### Progress on adjusting share of Sc replaced by Y to bring the transverse speed of sound of Sc2InN3 (Pmmm) to a target value

We want to find the share of Sc replaced by Y at which the transverse speed of sound of Sc2InN3 (Pmmm) comes to 4.444 km/s, to within 0.020 km/s, using PBEsol calculations in VASP. Only the settings 25, 50, 75 and 100 % are available for runs.

The search begins at 50 %, with a result of 4.251 km/s. The value is below the target. With only one point we cannot yet see the direction, so the next run was at 75 %, giving 4.218 km/s. That moved away from the target, so we turned around and ran 25 %, which gives 4.441 km/s. This lies close enough to the target value of 4.444 km/s, so no further runs are needed.

The table below lists all runs described above, in the order in which they were made.

```
share replaced (%)  transverse speed of sound (km/s)
50                                             4.251
75                                             4.218
25                                             4.441
```